**Dependence of the density of CoRu5Mo2 (Amm2) on biaxial strain in the (010) plane**

Calculations with PBE in VASP locate the biaxial strain in the (010) plane that brings the density of CoRu5Mo2 (Amm2) to 11.22 g/cm³, within 0.02 g/cm³. Values exist only at -1, 0, +1 and +2 %, with no intermediate settings.

Run one, at -1 %, gives 11.50 g/cm³.

It is known that stretching a crystal usually lowers its density. As the value obtained so far is too high, 0 % is chosen next and yields 11.36 g/cm³.

By a straight line through the two latest runs, the target lies at about +1.0 %, so +1 % is next, giving 11.21 g/cm³.

This is within the tolerance of the target, and the search ends.